## Searching films that contain sulfur for a target ionisation energy

Here I try to find, out of 10 films that contain sulfur, one whose ionisation energy is 6.075 eV within 0.100 eV. Each candidate is calculated separately with RPBE in SIESTA. The calculations start from structures previously relaxed with PBEsol.

I list below the band gap of each candidate, as known from earlier calculations.

| candidate | crystal structure | film | band gap (eV) |
|---|---|---|---|
| HfSnS4(100) | P2_1 | 6.2 Å | 1.598 |
| Cd3Se2S(11-20) | P-3m1 | 7.9 Å | 0.791 |
| ReMoTe2S2(110) | Imm2 | 10.0 Å | 0.199 |
| Mg5TeS4(11-20) | R-3m | 5.7 Å | 0.195 |
| Sr4Se3S(10-10) | R-3m | 6.3 Å | 1.385 |
| PbSO3(010) | P2_1/m | 10.6 Å | 3.212 |
| MgCd3Se3S(11-20) | R3m | 8.5 Å | 2.058 |
| AgPS3(010) | C2/m | 13.5 Å | 1.450 |
| MgZn3S4(11-20) | P3m1 | 3.8 Å | 3.782 |
| ZnHgSeS(11-20) | P3m1 | 10.1 Å | 1.412 |

For films that contain sulfur, a larger band gap has mostly gone with a higher ionisation energy in earlier results, and this guided my choice. AgPS3(010) comes first, and its ionisation energy is 5.122 eV. Since the value is below the target, I choose PbSO3(010), whose band gap is larger at 3.212 eV. Its result is 5.849 eV. From a straight line through the last two points, the target should lie at a band gap of about 3.760 eV. Among the remaining crystals, MgZn3S4(11-20) at 3.782 eV is closest. It gives 6.381 eV. The search ends here with no match. Judging by what I have computed and by the rule I followed, the band gap should lie between 3.212 eV and 3.782 eV. Among the candidates I have not yet tried, none lies there. Of all the crystals I did compute, PbSO3(010) came closest, with 5.849 eV.